Using PBEsol in SIESTA, candidates from 12 crystals that contain titanium are calculated one after another until one has an effective hole mass of 1.40 mₑ, within 0.06 mₑ. Structures were relaxed beforehand with PBE.

Known minimum direct gap of the candidates, from earlier calculations, is listed below.

| candidate | structure | minimum direct gap (eV) |
|---|---|---|
| ZrHfTi2O8 | Pm | 3.40 |
| Ti2AlNi2P | R3m | 0.37 |
| TiSi2O6 | C222 | 4.13 |
| ZrTi3O8 | P2/m | 1.90 |
| Hf3TiO8 | I-42m | 3.47 |
| HfTiS4 | Pc | 0.62 |
| Zr3TiO8 | I-42m | 3.39 |
| TiSiC2 | P3m1 | 0.79 |
| Ti3Pt3SiGe2 | P3m1 | 1.33 |
| TiSnPb2O6 | Pmm2 | 1.66 |
| SrLiLaTi3O9 | P3m1 | 2.26 |
| HfTiPb2O6 | P4mm | 2.13 |

Guide for crystals that contain titanium, from earlier results: a larger minimum direct gap mostly comes with a larger effective hole mass.

1. Calculated first, HfTiPb2O6 has an effective hole mass of 0.54 mₑ.
2. That is too low, so a crystal with a larger minimum direct gap is next: Hf3TiO8, at 3.47 eV. It gives 1.58 mₑ.
3. A linear estimate gives a minimum direct gap of about 3.24 eV. The closest remaining candidate is Zr3TiO8, at 3.39 eV, with 1.62 mₑ.
4. The rule of thumb fails for Zr3TiO8, whose result moved off target. Since minimum direct gap is not all that counts, more candidates follow. Since the value is too high, I chose SrLiLaTi3O9, with a minimum direct gap of 2.26 eV, which is smaller. The result is 1.40 mₑ.

This is the crystal the search was for, and no further candidate is checked.